# Adjusting pressure to reach a target mean nearest-neighbour distance in V4CN3 (P3m1)

The task is to find the pressure that brings the mean nearest-neighbour distance of V4CN3 (P3m1) to 1.881 Å within 0.001 Å. To this end, calculations were performed with SevenNet-l3i5 in SevenNet. It should be noted that results can be obtained only at 0, 1.5, 3 and 4.5 GPa.

The initial run was made at 0 GPa and produced 1.885 Å. It is established that pressure usually brings the atoms closer together. Given that the value so far is too high, the next setting to examine is 3 GPa, and its result is 1.879 Å. A linear estimate from the last two results places the target at about 2.0 GPa. The run was made at 1.5 GPa, the closest setting available, and yielded 1.882 Å. This lies within the tolerance of the target, and the search is concluded after three runs.